## Screening crystals that contain selenium by elastic constant C12

The task is to find, among 12 crystals that contain selenium, one with an elastic constant C12 of 42 GPa ± 1 GPa. Candidates are calculated one by one with rVV10 in the unnamed code.

Earlier calculations give the volume per atom for each candidate. They are listed below.

```
candidate          volume per atom (Å³)
V2TeSe2S (P3m1)                   21.61
Sc2Ge2Se5 (P-3m1)                 24.38
NbSbSe4 (P-6m2)                   25.13
Sc2TeSe2 (R3m)                    26.34
Ge4SeS3 (R3m)                     22.70
W3MoSe2S6 (P3m1)                  19.25
WMo3Se8 (P-6m2)                   21.35
SnSb2Te2Se2 (R3m)                 31.36
Al2Cd2Se5 (P-3m1)                 25.45
HfSnSeS3 (P3m1)                   24.10
W2Te3Se (P3m1)                    25.22
NbTeSe (P-3m1)                    25.38
```

For crystals that contain selenium, earlier results link volume per atom and elastic constant C12. A larger volume per atom usually comes with a lower elastic constant C12. The next candidate is chosen on this basis.

Sc2Ge2Se5 goes first and gives 27 GPa. That is too low. The next candidate has a smaller volume per atom. It is W3MoSe2S6, at 19.25 Å³, and it gives 49 GPa. A straight line through the last two results puts the target at a volume per atom of about 20.88 Å³. Of the candidates left, WMo3Se8 is closest, at 21.35 Å³. It gives 40 GPa. Nothing was found in three runs. By the search rule and the results so far, the volume per atom of the wanted crystal lies between 19.25 Å³ and 21.35 Å³. No candidate left to try falls there. The closest was WMo3Se8's, 40 GPa.